# Tuning the mean nearest-neighbour distance of KNaSe (half-Heusler) through the share of K replaced by Cs

The aim is to find the share of K replaced by Cs at which KNaSe (half-Heusler) has a mean nearest-neighbour distance of 3.2398 Å, to within 0.0100 Å. Each run uses PBEsol+D3 in SIESTA. Results can be obtained at 0, 25, 50, 75 and 100 %, but not at intermediate settings.

The search begins at 25 %, which gives 3.1351 Å. The value is below the target, but the direction of change is not yet known. At 0 %, a second run gives 3.1148 Å. The result went the wrong way, so the next setting, 75 %, lies on the other side. It gives 3.2461 Å. With the target at 3.2398 Å, the result falls within the tolerance. The search therefore stops. Exactly 3.2398 Å would correspond, by interpolation, to about 72.2 %.

The table gives every run in order of execution.

| share replaced (%) | mean nearest-neighbour distance (Å) |
|---|---|
| 25 | 3.1351 |
| 0 | 3.1148 |
| 75 | 3.2461 |